The Young's modulus of crystals of space group P-3m1 and the selection of a candidate

Calculations with PET-OMat-S in UPET 0.3.1 are used, one candidate at a time, to find which of 13 crystals of space group P-3m1 has a Young's modulus of 55.4 GPa to within 10.0 GPa. Values of the volume per atom, known from earlier calculations, are collected below for all candidates.

\begin{tabular}{lr}
\hline
candidate & volume per atom (Å³) \\
\hline
SrAg2S2 & 22.652 \\
Nb2SiN3 & 9.982 \\
AgPtSn2 & 22.658 \\
MnFe3Co2 & 11.223 \\
Hf4NbCrN6 & 11.044 \\
CoIr2Si6 & 14.715 \\
AlMoN2 & 9.312 \\
Ge3C & 17.987 \\
In3CuAu2Sn6 & 27.229 \\
MgZn2Se2S & 19.006 \\
Sr3SeS2 & 28.988 \\
V3MoC2 & 11.361 \\
LaLuAl2O6 & 12.530 \\
\hline
\end{tabular}

As earlier results for crystals of space group P-3m1 show, those with a larger volume per atom tend to have a lower Young's modulus, which serves as a guide in choosing candidates. First, Ge3C is calculated, giving a Young's modulus of 109.5 GPa. Too high a result points to a larger volume per atom, and MgZn2Se2S, at 19.006 Å³, is calculated next, yielding 87.3 GPa. To bring the value down, the next candidate is SrAg2S2, whose volume per atom is larger at 22.652 Å³. The result is 58.9 GPa. With this result inside the tolerance, the search among crystals ends after three runs.